### Finding a crystal with a set cohesive energy among crystals of three elements

The task is to find, among 9 crystals of three elements, a crystal whose cohesive energy is 2.7 eV/atom to within 0.1 eV/atom. Each candidate is calculated separately using VASP with PBEsol. Before these calculations, the structures had been relaxed with r2SCAN. The following table lists the known mean atomic mass for each candidate.

| candidate | structure | mean atomic mass (u) |
|---|---|---|
| InAlN2 | P-4m2 | 42 |
| MgCdTe2 | P-3m1 | 98 |
| LiAlO2 | R-3m | 16 |
| Si3CN4 | Pm | 19 |
| LiAlTe2 | P3m1 | 72 |
| Li9SbAs2 | Immm | 28 |
| MgCN2 | R-3m | 16 |
| AlAgS2 | P3m1 | 50 |
| SiC3N4 | Pm | 15 |

Earlier results for crystals of three elements indicate that the cohesive energy tends to be lower when the mean atomic mass is higher, so I chose candidates with this in mind.

I started with Si3CN4. Its cohesive energy comes out as 6.1 eV/atom. The value is above the target. I therefore chose MgCdTe2, with its higher mean atomic mass of 98 u, and got 2.7 eV/atom. With this result, I have found the crystal I was looking for, after two runs.